We search among 12 crystals of four elements for one with an effective electron mass of 0.16 mₑ within 0.03 mₑ, computing one candidate at a time with optB86b-vdW in VASP 6.6.1. We first relax all structures with r2SCAN and then run the calculations on them. For each candidate, the band gap is known from earlier calculations. The table lists these values.

```
candidate,structure,band gap (eV)
Mg2GaAgSe4,Pmn2_1,1.49
BaHfAl2O6,P4/mmm,2.10
NbPb2BiO6,Amm2,1.75
CaTi2PbO6,P4/mmm,1.89
GeSnSeS3,P1,1.89
CsRbPb2Br6,Pmn2_1,2.80
ZnAlGaSe4,I-4,1.93
SrCaTi2O6,P4/mmm,1.84
SrCaHf2O6,I-42m,4.26
BaSrTi2O6,Cm,2.06
BaCaHf2O6,I-42m,4.16
BaCaTi2O6,P4/mmm,1.81
```

The choice follows a trend seen in earlier results for crystals of four elements. Those with a larger band gap mostly also have a larger effective electron mass.

Candidate one is BaCaHf2O6, which yields 0.83 mₑ.

Since the result is too high, we go to a smaller band gap: NbPb2BiO6, at 1.75 eV, gives 0.58 mₑ.

To lower the result, we pick Mg2GaAgSe4, whose band gap is smaller at 1.49 eV. The calculation gives 0.15 mₑ.

For Mg2GaAgSe4 the value is 0.15 mₑ, close enough to 0.16 mₑ. The search takes three runs.